Search among crystals that contain tantalum for a target formation energy

Among 12 crystals that contain tantalum, the search looks for a formation energy of -2.805 eV/atom, allowing 0.090 eV/atom. Each candidate is calculated separately with PBE in VASP.

Candidates, with their mean atomic mass as already known:

| candidate | structure | mean atomic mass (u) |
|---|---|---|
| TaNiIr2Si4 | Pm | 92 |
| Ta2Al3C4 | P6_3/mmc | 55 |
| NaLiTa2O6 | Amm2 | 49 |
| TaOsAs2O8 | I-4 | 54 |
| ScTaInC | P3m1 | 88 |
| TaBiSe4 | I4_1/amd | 118 |
| Hf2Ta3CrSb2 | Pm | 149 |
| LiTa2AgO6 | R3 | 57 |
| TaNbO5 | Imma | 51 |
| TiTaSiGe | Pmn2_1 | 82 |
| TaNbP2 | R-3m | 84 |
| Ba2TaAlSe6 | P4/mmm | 96 |

Earlier results for crystals that contain tantalum show that those with a higher mean atomic mass mostly have a higher formation energy. This guides the choice of candidates. For Hf2Ta3CrSb2, the first candidate, the formation energy is -0.035 eV/atom. The result exceeds the target. Next comes Ta2Al3C4, whose mean atomic mass is lower at 55 u. Result: -0.308 eV/atom. The value is too high. The candidate TaNbO5 has a lower mean atomic mass, 51 u, and its result is -2.771 eV/atom. With this result inside the tolerance, the crystal is identified and the search is complete after three runs.